Finding the right pressure for a chosen lattice parameter b in SrCaPI (Pmm2)

We look for the pressure that gives SrCaPI (Pmm2) a lattice parameter b of 4.438 Å, within 0.020 Å. Each run is a PBE+D3(BJ) calculation in CP2K. Runs were possible at a fixed set of settings only. These were 0, 1.5, 3 and 4.5 GPa.

We start at 0 GPa. The result is 4.741 Å. The current value is too high. Here the physics helps, since pressure usually shortens the lattice parameters. The next setting is therefore 1.5 GPa. It gives 4.609 Å. Draw a straight line through the last two points. It reaches the target near 3.4 GPa. At 3 GPa, the nearest option, the result is 4.484 Å. The change helped but fell short. A run further along, at 4.5 GPa, gives 4.365 Å. So the search stops here. The results for 3 GPa and 4.5 GPa, which are neighbours, enclose 4.438 Å. Still, neither is within the tolerance. The closer result belongs to 3 GPa: 4.484 Å. A straight line between the two would meet the target at about 3.6 GPa.